Our search covers 8 crystals that contain molybdenum. The target is a Fermi velocity of 5.11 ×10⁵ m/s with a tolerance of 0.10 ×10⁵ m/s. Each step is one calculation with PBE in Elk 10.4.9. These results rest on structures relaxed with PBEsol, which is another method than the one used here. The table below gives the mean atomic mass of each candidate, which is known in advance.

```
candidate	structure	mean atomic mass (u)
RuMo2	I4/mmm	97.7
TiMoC2	P-3m1	42.0
HfMoC2	P-3m1	74.6
NbMo3	P2/m	95.2
AlRuMo2	Heusler	80.0
AlRu2Mo	P4/mmm	81.3
TiMoN2	P-6m2	43.0
MoC	zinc blende	54.0
```

For crystals that contain molybdenum, earlier results suggest a pattern. Where the mean atomic mass is higher, the Fermi velocity is mostly higher as well. We let this guide the search.

1. Our first calculation is for AlRuMo2. The Fermi velocity is 3.39 ×10⁵ m/s.
2. Too low. To bring the value up, we move to a higher mean atomic mass. The next candidate is NbMo3 with 95.2 u, and it gives 7.02 ×10⁵ m/s.
3. A straight line through the last two results puts the target at a mean atomic mass of about 87.2 u. Of the crystals left, AlRu2Mo comes nearest, with 81.3 u. It gives 3.85 ×10⁵ m/s.

Let us take stock. The results so far, combined with the rule that guided our choices, say that the crystal we seek should have a mean atomic mass between 81.3 u and 95.2 u. Checking the list of untried candidates, we find none in this range. The search therefore ends without a find. For comparison, the closest value seen across three runs was 3.85 ×10⁵ m/s, for AlRu2Mo.